## Finding the right pressure for a target lattice parameter a in InCu3Ag2Sn2 (Pm)

My question here is simple: what pressure brings the lattice parameter a of InCu3Ag2Sn2 (Pm) to 5.3401 Å, give or take 0.0040 Å? To find out, I ran r2SCAN calculations in GPAW. I could only run the calculations at 0, 1.5, 3 and 4.5 GPa, so the answer has to come from those settings.

I began with 0 GPa, which gives 5.3522 Å. So far the value was too high. It is well established that pressure usually shortens the lattice parameters, so the next setting to try was 3 GPa, and it gave 5.3130 Å.

Fitting a straight line to the last two runs points to about 0.9 GPa. The nearest setting, 1.5 GPa, gives 5.3321 Å. No available setting meets the target of 5.3401 Å within the tolerance. It sits between the results for 0 GPa and 1.5 GPa, which are neighbours, and the nearer one is 1.5 GPa at 5.3321 Å. Interpolating linearly between the two puts the target at about 0.9 GPa.